## Finding the pressure at which Mg5PbSe3S3 (Cm) reaches a target lattice parameter c

At which pressure the lattice parameter c of Mg5PbSe3S3 (Cm) comes to 9.69 Å, within 0.02 Å, is settled here by calculations with MS2 in VASP 6.6.1. Within this work, runs are possible at 0, 2, 4 and 8 GPa and at no other settings.

Starting at 2 GPa, the calculation gives 9.95 Å. It is known that pressure usually shortens the lattice parameters. With the present value too high, the next run therefore uses 4 GPa, which yields 9.85 Å.

A straight line through the last two runs reaches the target at about 7.2 GPa. The nearest available setting is 8 GPa, and it gives 9.68 Å. This is within the tolerance, so the search ends here.